ZrO2 (rutile): locating the biaxial strain in the (001) plane that yields a chosen density

For ZrO2 (rutile), the biaxial strain in the (001) plane is sought at which the density equals 5.32 g/cm³ to within 0.01 g/cm³. The density is calculated with PBEsol using VASP. No settings other than -1, -0.5, 0, +0.5 and +1 % could be computed in this series.

Starting at 0 %, the calculation yielded 5.36 g/cm³. Since the value so far is too high and stretching a crystal usually lowers its density, the search continued with +0.5 %. This run gave 5.32 g/cm³. This result falls within the accepted tolerance around the target of 5.32 g/cm³. No further setting was tested.